### Finding the biaxial strain in the (001) plane at which Ge2SiN4 (Cc) attains a chosen strain normal to the plane

Using PBEsol in VASP, I searched for the biaxial strain in the (001) plane at which the calculated strain normal to the plane of Ge2SiN4 (Cc) equals 1.43 % to within 0.10 %. Calculations can be carried out only at the following settings: -2.4, -1.2, +1.2 and +2.4 %.

The initial calculation at +2.4 % resulted in -1.48 %. It is known that a crystal that is stretched in a plane usually gets thinner across it. As my value so far was too low, I moved to -1.2 %, where the calculation gave 0.74 %. From a linear estimate through the last two points, the target should lie at roughly -2.3 %. I chose -2.4 % as the nearest available setting, which gave 1.47 %. The result agrees with the target within the tolerance, and the search was complete after three runs.

Below, each of the runs described above appears in the order in which I performed it.

| strain (%) | normal strain (%) |
|---|---|
| 2.4 | -1.48 |
| -1.2 | 0.74 |
| -2.4 | 1.47 |